The goal is a formation energy of -0.629 eV/atom, within 0.070 eV/atom. The candidates are 11 crystals that contain boron. We compute them one by one using LDA in CP2K.

From earlier calculations, we already know the mean nearest-neighbour distance of each candidate. Here they are.

```
candidate    structure  mean nearest-neighbour distance (Å)
AlB5P2N4          P3m1                               1.6431
ZnSiB2C         Pmn2_1                               1.8228
ScB2N3        P6_3/mcm                               1.5391
Ga3InBBi5          R3m                               2.6205
GaAg2BSe2S2         C2                               2.1441
BSbN2              R3m                               1.7221
Al3B5Sb8            Pm                               2.3024
InB7N8            Pmm2                               1.4946
AlB2N3            C2/m                               1.4866
B4AsN3            P3m1                               1.6048
AlB3As2N2         Pmm2                               1.6147
```

Here is a rule of thumb for crystals that contain boron. When the mean nearest-neighbour distance is larger, the formation energy is mostly higher, too. Earlier results support this, and we use it to choose.

Take InB7N8 first. It gives -0.744 eV/atom. The result is too low, so the next mean nearest-neighbour distance should be larger. ScB2N3 has 1.5391 Å. It gives -1.251 eV/atom. The rule of thumb fails for ScB2N3. Its result is further from the target. The mean nearest-neighbour distance is only part of the picture. We fell short. So we pick ZnSiB2C, which has a larger mean nearest-neighbour distance of 1.8228 Å. The result is 0.456 eV/atom. Fit a line through the two latest results. It suggests a mean nearest-neighbour distance of roughly 1.6425 Å. Among the rest, AlB5P2N4 is closest with 1.6431 Å. That gives -0.441 eV/atom. The last two results define a straight line. That line reaches the target near a mean nearest-neighbour distance of 1.6054 Å. So we take B4AsN3, at 1.6048 Å, and get -0.638 eV/atom. This is close enough. B4AsN3 comes out at -0.638 eV/atom. In total we needed five runs.